The aim was to find which of 12 crystals that contain indium had a band gap of 0.274 eV, within 0.020 eV. The band gap was calculated for one candidate at a time with PBE in FLEUR. Structure relaxation had been done earlier with PBE+D3(BJ). The table below gives the known mean atomic mass of every candidate.

| candidate | mean atomic mass (u) |
|---|---|
| InCuNCl (R3m) | 56.96 |
| InS (R3m) | 73.44 |
| AlInTe3 (Cm) | 104.92 |
| InCuBr4 (C2/m) | 83.00 |
| InSbTe2Se (R3m) | 114.15 |
| InAuS2 (P3m1) | 93.98 |
| InTe (P-6m2) | 121.21 |
| GaInSe2 (P-6m2) | 85.62 |
| InTlTe3 (R3m) | 140.40 |
| ScInTeSe2 (R3m) | 89.06 |
| GaInSe2 (P6_3mc) | 85.62 |
| GaIn3Se3S (P3m1) | 85.39 |

Earlier data on crystals that contain indium linked a higher mean atomic mass with a smaller band gap in most cases. This relation, limited to crystals that contain indium, directed the search.

First, GaInSe2 (P6_3mc) was calculated. Its band gap came out as 0.428 eV.

Since the value exceeded the target, AlInTe3 was chosen for its higher mean atomic mass of 104.92 u. Its result was 0.000 eV.

A straight line through the last two results put the target at a mean atomic mass of about 92.56 u. Of the remaining candidates, InAuS2 came nearest (93.98 u) and gave 0.000 eV.

Too low. A lower mean atomic mass was sought, and ScInTeSe2, at 89.06 u, gave 0.267 eV.

This was the crystal sought, and the search for 0.274 eV ended after four runs.